The aim of this search is to find the biaxial strain in the (010) plane at which the in-plane stress of PtIrSiGe (Pm) reaches 1.0 GPa, within 0.2 GPa. Each setting is checked by a calculation with PET-OMat-S in UPET 0.3.1. Calculations are limited to a fixed set of settings, namely -1, -0.5, +0.5 and +1 %.

The search begins at +1 %, where the calculation gives 2.0 GPa. The latest result is too high. The next setting is taken from the side indicated by the fact that more stretching needs more tensile stress, so the search proceeds to -0.5 %, where the value is -1.0 GPa.

A linear estimate based on the last two runs gives about +0.50 %, and the run at the nearest available setting, +0.5 %, results in 1.1 GPa. This meets the target within the allowed tolerance, and the search ends with three runs in total.